Search over biaxial strain in the (0001) plane for a chosen minimum direct gap of Ga3AlN4 (P3m1)

At what biaxial strain in the (0001) plane does the minimum direct gap of Ga3AlN4 (P3m1) come to 3.317 eV within 0.020 eV? I determined this with G0W0@PBE calculations in VASP 6.6.1. Before these calculations I relaxed the structures with PBEsol. The available runs cover 0, +1, +2 and +3 % and nothing in between.

My first calculation is at 0 %. It gives 3.597 eV.

My first run used a setting at one end of the available range, and the value came out too high. That left only the settings on one side. I ran +1 % next, and it gave 3.463 eV.

A straight line through the last two runs reaches the target at about +2.1 %. The nearest setting available is +2 %, which gives 3.328 eV.

That is within the tolerance, so I ended the search here after three runs.